Using GPAW with PBE, we go through 8 crystals of space group I4/mmm that contain mercury, one at a time, to find a density of states near the Fermi level of 0.25 states/eV per atom within 0.01 states/eV per atom. All calculations start from structures relaxed earlier with PBEsol.

For every candidate, the mean atomic mass is already known and listed here.

<table>
<tr><th>candidate</th><th>mean atomic mass (u)</th></tr>
<tr><td>Hg</td><td>200.59</td></tr>
<tr><td>InHg3</td><td>179.15</td></tr>
<tr><td>CdHg3</td><td>178.54</td></tr>
<tr><td>AlHg3</td><td>157.19</td></tr>
<tr><td>GaHg3</td><td>167.87</td></tr>
<tr><td>ZnHg3</td><td>166.79</td></tr>
<tr><td>CaHg2Sb2</td><td>136.96</td></tr>
<tr><td>Hg4CI4</td><td>146.89</td></tr>
</table>

In earlier results for crystals of space group I4/mmm that contain mercury, mean atomic mass and density of states near the Fermi level mostly move in opposite directions: a higher mean atomic mass tends to mean a lower density of states near the Fermi level. We start with ZnHg3, whose density of states near the Fermi level comes out as 0.31 states/eV per atom. We need to come down, so we try a higher mean atomic mass: InHg3 at 179.15 u, which gives 0.32 states/eV per atom. This time the rule of thumb fails: InHg3 takes us further from the target, which shows that the mean atomic mass alone does not decide the outcome. We continue. With the result above the target, the next choice is Hg, which has a higher mean atomic mass of 200.59 u. Its result is 0.26 states/eV per atom. That meets the target of 0.25 states/eV per atom, and this crystal is the one we were after.